**Searching crystals that contain oxygen for a wanted maximum instantaneous d-shell moment**

The goal is a maximum instantaneous d-shell moment of 3.9 μB, within 0.1 μB. The candidates are 11 crystals that contain oxygen. We compute them one by one using PBEsol+DMFT in w2dynamics 1.1.5 on the bands of Quantum ESPRESSO 7.5. The structures were relaxed beforehand. That was done with r2SCAN. The DMFT results are for the paramagnetic state at 600 K. First, the known values. Earlier calculations give each candidate's maximum lasting d-shell moment, as listed here.

\begin{tabular}{lr}
\hline
candidate & max. lasting moment of a d shell (μB) \\
\hline
Ca2TaFeO6 (P4/mmm) & 4.60 \\
TiVO4 (Pnc2) & 0.93 \\
Sr2Ti2O5 (P4/mmm) & 0.18 \\
MgFe3O4 (Pm-3m) & 3.84 \\
Ir3RuO8 (Immm) & 0.30 \\
KBaV2O6 (Fm-3m) & 0.18 \\
Ba6Ni5O15 (R32) & 1.92 \\
VO2 (P4\_2/mnm) & 0.66 \\
ZnCuGe2O6 (R3) & 0.93 \\
HfNbO4 (P-42\_1m) & 0.69 \\
BaRuO3 (cubic perovskite) & 1.09 \\
\hline
\end{tabular}

For crystals that contain oxygen, a larger maximum lasting d-shell moment mostly goes with a larger maximum instantaneous d-shell moment. That is what earlier results show. So it guides which candidate we pick. The first candidate is BaRuO3. Its maximum instantaneous d-shell moment comes out at 1.8 μB. Too low. We move to MgFe3O4, whose maximum lasting d-shell moment is larger at 3.84 μB. That gives 3.9 μB. This meets 3.9 μB within the tolerance. So the search has found its crystal.